# Finding the share of Sb replaced by Bi at which Cs5Sr2Sb3 (I4/mmm) reaches the wanted maximum zone-centre vibration frequency

My goal was a maximum zone-centre vibration frequency of 107.93 cm⁻¹ for Cs5Sr2Sb3 (I4/mmm), within 0.60 cm⁻¹, by adjusting the share of Sb replaced by Bi. I did the calculations in VASP at the PBE level. Of all the settings, only 0, 33.3, 66.7 and 100 % are open to me for runs.

I started at 100 % and got 103.75 cm⁻¹. The value from my first run was too low, and that run had used the last setting available in that direction. That left one side only, so I tried 66.7 % and got 107.63 cm⁻¹. This meets the target of 107.93 cm⁻¹ within the tolerance, and I ended the search after two runs.